This search determines the pressure that brings the lattice parameter b of CrMoB8 (C2/m) to 2.8863 Å, within 0.0020 Å. Calculations use PET-OMat-S and are performed in UPET 0.3.1. Runs are available only at the following settings: 0, 3, 6 and 9 GPa.

First run: setting 0 GPa, result 2.9168 Å. The current result is too high. It is known that pressure usually shortens the lattice parameters. Accordingly, 3 GPa is chosen next. Result: 2.9017 Å. From a linear estimate the target lies at about 6.1 GPa. At 6 GPa, the nearest available setting, the value is 2.8876 Å. The tolerance is met. No further runs are made.

All runs described above are listed below in order of execution.

<table>
<tr><th>pressure (GPa)</th><th>b (Å)</th></tr>
<tr><td>0</td><td>2.9168</td></tr>
<tr><td>3</td><td>2.9017</td></tr>
<tr><td>6</td><td>2.8876</td></tr>
</table>